The task here is to find the biaxial strain in the (0001) plane at which Cr2N (P-31m) has a volume per atom of 9.428 Å³, allowing 0.010 Å³ either way. The calculations use PBEsol in the unnamed code. I can only run the calculation at the following settings: -0.75, 0, +0.75 and +1.5 %.

At +0.75 % the calculation gives 9.401 Å³. My result is too low at this point. Since stretching a crystal usually gives it more volume, the next setting should be +1.5 %. It gives 9.463 Å³. No setting meets the tolerance. The target of 9.428 Å³ lies between the results for +0.75 % and +1.5 %, which are neighbours, but neither is close enough. The closest is +0.75 %, with 9.401 Å³. A straight line between the two results reaches the target at about +1.08 %.